**A search among crystals of three elements for a prescribed effective electron mass**

Using the unnamed code at the PBEsol level, we calculate the effective electron mass of 12 crystals of three elements one at a time until a value of 0.592 mₑ, within 0.020 mₑ, is found.

The candidates are listed below together with their minimum direct gap, as obtained in earlier calculations.

```
candidate          minimum direct gap (eV)
Cd3SeS2 (Imm2)                       0.768
NaHO (R3m)                           3.403
Tl3SbSe3 (R3m)                       0.830
ZrGeO4 (C2/m)                        3.759
CaMgC4 (Cmmm)                        2.482
NaAlS2 (I-42d)                       3.514
Zn3Te2Se (Imm2)                      1.031
Cs3Bi2Br9 (P-3m1)                    2.408
Tl2SiF6 (Fm-3m)                      4.785
K6Si2O7 (P2_1/c)                     3.675
ZrHf2N4 (R3m)                        0.829
Al4GaP5 (R3m)                        2.097
```

Earlier results for crystals of three elements indicate that those with a larger minimum direct gap mostly also have a larger effective electron mass, and this trend guides the choice of candidates. The initial calculation, for Cd3SeS2, returns an effective electron mass of 0.088 mₑ. Since the result lies below the target, the next candidate should have a larger minimum direct gap. The choice is ZrGeO4 (3.759 eV), giving 0.581 mₑ. The result agrees with 0.592 mₑ within the tolerance, so this crystal is the one sought.